## Identifying crystals of four elements with a target maximum zone-centre phonon frequency without LO shift

From a pool of 13 crystals of four elements, one candidate at a time is calculated with SevenNet-l3i5 in SevenNet 0.13.0, with the goal of finding a maximum zone-centre phonon frequency without LO shift of 225.0 cm⁻¹ to within 20.0 cm⁻¹.

For each candidate, the bulk modulus is already available from earlier calculations and is reported below.

```
candidate    structure  bulk modulus (GPa)
LiZrSiAs        P4/nmm               88.69
ScAl2Ga2N5         R3m              172.75
AlGaInN3          I4mm              172.60
Cd2Hg2SeS3          Cm               50.09
ZrHfCO            P3m1              207.94
MgHg4Te4Se         I-4               35.82
YAlInN3           P2_1              139.10
YScGa4N6            Cm              149.83
KLaTi2O6         Fm-3m              171.39
MgMnCo2Ag2      P2_1/m              103.65
BaCoNiAs2        I-4m2               60.78
PtIrSiGe            Pm              162.67
Cs4NbAlBr12       R-3m                7.06
```

In the case of crystals of four elements, earlier work shows that a higher bulk modulus is largely associated with a higher maximum zone-centre phonon frequency without LO shift, and the search is steered accordingly.

We begin with MgMnCo2Ag2, for which the maximum zone-centre phonon frequency without LO shift is 298.6 cm⁻¹. Since the result lies above the target, the next candidate should have a lower bulk modulus. The choice is BaCoNiAs2 (60.78 GPa), giving 220.8 cm⁻¹. As this matches the target within the tolerance, the crystal sought has been found and the search terminates.